The question is this. At which share of O replaced by S does the Debye temperature of CsAlO2 (Fd-3m) reach 354.22 K, within 7.00 K? Calculations with PBE in VASP will answer it. Calculations are available only at the following settings: 25, 50, 75 and 100 %.

We begin at 100 %. The result is 222.37 K.

The value from the first run is too low. That run used the outermost setting, so nothing lies further in that direction. We therefore turn to 75 %, and obtain 268.28 K.

The last two runs define a straight line. It meets the target at roughly 28 %. The closest setting available is 25 %, with a result of 355.14 K.

This is within the tolerance. No further run is needed.